A target elastic constant C12 among crystals of the CsCl type that contain palladium

Among 8 crystals of the CsCl type that contain palladium, we look for one with an elastic constant C12 of 120.4 GPa, to within 2.0 GPa. Calculations use r2SCAN in the unnamed code, one candidate per run.

For each candidate, the volume per atom from earlier calculations is listed here.

```
candidate,volume per atom (Å³)
CuPd,13.23
CdPd,16.97
CaPd,21.51
BePd,11.13
MnPd,15.04
AlPd,14.21
GaPd,14.57
AuPd,16.28
```

For crystals of the CsCl type that contain palladium, earlier results show that the elastic constant C12 is mostly lower where the volume per atom is larger. We let this guide the search.

The first candidate is BePd, with an elastic constant C12 of 153.8 GPa.

The last value is too high. A larger volume per atom points to AlPd, at 14.21 Å³, which gives 150.3 GPa.

The value is above the target. A larger volume per atom is therefore sought, and CdPd (16.97 Å³) is calculated next, giving 127.9 GPa.

That result is too high, so a crystal with a larger volume per atom comes next: CaPd, whose volume per atom is 21.51 Å³. It gives 50.5 GPa.

The search ends here without a match. Going by the results so far and the rule that guided the search, the crystal we want should have a volume per atom between 16.97 Å³ and 21.51 Å³, but none of the untried candidates falls in that range. The closest result came from CdPd, at 127.9 GPa.